Selection of films with (11-20) faces that contain tellurium by electron affinity

The objective is to find, among 13 films with (11-20) faces that contain tellurium, a crystal whose electron affinity is 3.6 eV within 0.1 eV. Each candidate is calculated separately with PBE in GPAW 26.7.0. The following table summarises the band gap of the candidates, taken from earlier calculations.

| candidate | crystal structure | film | band gap (eV) |
|---|---|---|---|
| ZnCdTe2(11-20) | R3m | 9.0 Å | 1.5 |
| Zn2CdTe3(11-20) | P3m1 | 6.7 Å | 1.6 |
| SnPbTe2(11-20) | R-3m | 9.2 Å | 0.7 |
| GeSnTeSe(11-20) | R3m | 6.4 Å | 0.5 |
| AgInTe2(11-20) | R3m | 4.7 Å | 1.5 |
| Ge2SnTe2Se(11-20) | P3m1 | 6.3 Å | 0.6 |
| In2TeC(11-20) | R3m | 8.0 Å | 0.6 |
| InAuTe2(11-20) | R3m | 4.6 Å | 1.5 |
| CdPbTeS(11-20) | R3m | 6.4 Å | 1.8 |
| CdHgTeSe(11-20) | P3m1 | 9.1 Å | 1.1 |
| CdHg2Te2S(11-20) | P3m1 | 4.5 Å | 1.6 |
| MgTe(11-20) | wurtzite | 4.6 Å | 3.0 |
| Li5Ga5Te8Se2(11-20) | – | 11 Å, Se at the surface | 0.7 |

For films with (11-20) faces that contain tellurium, earlier results indicate that the electron affinity is mostly smaller where the band gap is larger. This trend is used to select the next candidate.

A first calculation, for ZnCdTe2(11-20), gives 3.8 eV. To lower the result, the next crystal has a larger band gap: CdPbTeS(11-20), at 1.8 eV. Its calculation gives 3.2 eV. Since the result falls short of the target, the next candidate should have a smaller band gap. This is Zn2CdTe3(11-20) (1.6 eV), which gives 3.7 eV. This crystal meets the target of 3.6 eV within the tolerance and is the one sought.